The question is which of 12 crystals of three elements has a minimum direct gap of 1.0 eV, within 0.1 eV. The minimum direct gap is calculated with PBEsol in the unnamed code, one candidate at a time.

The formation energy of each candidate is known from earlier calculations and is listed in the following table.

| candidate | structure | formation energy (eV/atom) |
|---|---|---|
| AgSbS2 | R3m | -0.150 |
| BaTiO3 | P4mm | -3.225 |
| GeSn4Te5 | I4 | -0.244 |
| Cd5TeSe4 | I-4m2 | -0.522 |
| Ga2GeTe | I-42d | -0.160 |
| BeCd3S4 | I-42m | -0.736 |
| K2PbO3 | Cmcm | -1.253 |
| Al2HgTe4 | P-42m | -0.331 |
| LiGaS2 | I-42d | -1.052 |
| Zn5Se2S3 | Cm | -0.759 |
| MgZnS2 | P3m1 | -1.108 |
| ScIn5N6 | P31m | -0.281 |

Among crystals of three elements, a higher formation energy has in earlier results mostly gone with a smaller minimum direct gap, which served as a guide in choosing the next candidate.

Starting with K2PbO3, the calculation gives a minimum direct gap of 1.2 eV. As the value is above the target, LiGaS2 is chosen next for its higher formation energy of -1.052 eV/atom, and it gives 3.0 eV. The result for LiGaS2 moved away from the target, contrary to the rule of thumb, which shows that the formation energy is not the only factor. Since the value exceeds the target, the next candidate is AgSbS2, whose formation energy is higher at -0.150 eV/atom. Its result is 1.0 eV. Its result meets the target of 1.0 eV within the tolerance, which identifies it as the crystal sought.